Calculations with PBEsol in the unnamed code are used to determine the biaxial strain in the (010) plane at which the minimum direct gap of Li3PO4 (Pnma) comes to 5.850 eV, within a tolerance of 0.010 eV. For this question we are restricted to runs at 0, +1, +2 and +3 %.

Starting at +2 %, we obtain 5.675 eV. Because the value falls short of the target and one point alone does not reveal the trend, we add a run at +1 %, which yields 5.768 eV. The linear estimate based on the two most recent runs is about +0.1 %. Since 0 % is the nearest setting available, we calculate there and find 5.854 eV. Since this is within the tolerance, no further runs are needed, and the search ends after three runs.

The following table brings together all of these runs and keeps them in the order in which they were made.

```
strain (%)  minimum direct gap (eV)
2                             5.675
1                             5.768
0                             5.854
```